Which of 10 crystals of four elements has a maximum zone-centre phonon frequency without LO shift of 686 cm⁻¹, within 20 cm⁻¹? The maximum zone-centre phonon frequency without LO shift is calculated for one candidate at a time, with PBEsol in SIESTA 5.4.2. The following table shows the bulk modulus for each candidate, taken from earlier calculations.

```
candidate,structure,bulk modulus (GPa)
MgZn2CdO4,P3m1,134.1
MgSnPbTe3,P3m1,46.0
AlNiCuAg,F-43m,154.4
ZnPdPb2O6,R3,111.2
Ba2YTaO6,Fm-3m,148.8
Li2GaPTe,P4/mmm,41.5
BaGe2PbO6,Fm-3m,154.6
CuSnPF,P4/mmm,80.8
CaLi4CdSn2,R-3m,37.0
Ca3Ag3AsP2,P-6,78.4
```

The search was guided by earlier results for crystals of four elements. In these, the maximum zone-centre phonon frequency without LO shift is mostly higher where the bulk modulus is higher.

The search starts with AlNiCuAg. The result is 292 cm⁻¹. The value is too low. The search moves to a higher bulk modulus. BaGe2PbO6, with 154.6 GPa, gives 693 cm⁻¹. The crystal meets the condition. The search took two runs.